Here 8 crystals of the CsCl type that contain rhodium are searched for a maximum zone-centre phonon frequency without LO shift of 203.35 cm⁻¹, within 5.00 cm⁻¹, with one candidate at a time calculated by r2SCAN in VASP.

The following table gives the known mean atomic mass of each candidate.

| candidate | mean atomic mass (u) |
|---|---|
| InRh | 109 |
| AlRh | 65 |
| ZrRh | 97 |
| MgRh | 64 |
| FeRh | 79 |
| VRh | 77 |
| TiRh | 75 |
| YRh | 96 |

Earlier results for crystals of the CsCl type that contain rhodium show that those with a higher mean atomic mass mostly have a lower maximum zone-centre phonon frequency without LO shift, which guides the choice among these candidates. The first candidate is AlRh, and its maximum zone-centre phonon frequency without LO shift comes out as 292.84 cm⁻¹. Since the result is too high, the next candidate has a higher mean atomic mass. This is YRh, at 96 u, and it gives 146.56 cm⁻¹. Linear estimation from the last two results suggests a mean atomic mass of about 84 u. Nearest among those left is FeRh, with 79 u, which gives 204.22 cm⁻¹. The crystal thus meets the target within the tolerance, and the search ended.